This section searches 12 crystals of space group C2 for a minimum direct gap of 3.92 eV within 0.10 eV, calculating one candidate at a time with PBEsol in Quantum ESPRESSO.

From earlier calculations, the formation energy of the candidates is as follows.

```
candidate    formation energy (eV/atom)
Si4GeSnO12                       −2.411
ScInSi2O7                        −2.804
Ti2CO6                           −2.384
Zn6TeSe3S2                       −0.653
CdHgSnSe2S2                      −0.358
ZrSi2Ge3N8                       −0.668
La2TaNbO8                        −3.269
Al5Ga2As7                        −0.399
Sc6AlGaN8                        −1.727
YScHf2O7                         −3.532
Al2GaIn2Sb5                      −0.102
Al2GaIn2As5                      −0.311
```

Within crystals of space group C2, those with a higher formation energy have in earlier results mostly shown a smaller minimum direct gap. The next candidate is chosen with this in mind. The search begins with ScInSi2O7. Its minimum direct gap is 3.65 eV. The value lies below the target. Choosing a lower formation energy, the next candidate is La2TaNbO8 at −3.269 eV/atom, giving 3.91 eV. The crystal sought has thereby been found, after two runs in total.